Finding a crystal with a set effective electron mass among crystals of space group P-6m2

Search over 13 crystals of space group P-6m2 for an effective electron mass of 0.166 mₑ, to within 0.030 mₑ. Calculations: r2SCAN+D3(BJ) in GPAW, one crystal at a time.

Earlier calculations already give the minimum direct gap of every candidate. Listed below.

```
candidate,minimum direct gap (eV)
GaS,2.21
SrCaO2,3.91
GaTlS2,0.74
AlB3N4,3.00
WMoSe4,1.35
InTe,0.77
GaSe,1.45
GeSiC2,1.93
Al4PN3,1.97
CaPbO2,2.26
AlSe,2.71
WMoSe2S2,0.65
InSe,0.82
```

Guide for the search: among crystals of space group P-6m2, the minimum direct gap and the effective electron mass have mostly risen together in earlier results, a larger minimum direct gap going with a larger effective electron mass.

Began with CaPbO2 and got 0.980 mₑ. Since the last result is too high, tried GaTlS2 (a smaller minimum direct gap, 0.74 eV) and got 0.153 mₑ. This crystal meets the target of 0.166 mₑ. Search ended after two runs.